Here the goal is a volume per atom of 21.082 Å³ for Hf2Sn2TeS7 (Cm), within 0.100 Å³, and the setting to vary is pressure. All runs use PET-OMAD-S in UPET. Keep in mind that calculations could only be done for 0, 2, 4 and 6 GPa.

A first run at 2 GPa yields 22.657 Å³.

The value so far is too high. Since pressure lowers the volume per atom, the next setting to try is 4 GPa, which gave 21.801 Å³.

Based on a straight line through the previous two runs, about 5.7 GPa should do it. Running at 6 GPa, the nearest option, gives 21.076 Å³.

That is within tolerance of the target, so the search stops here.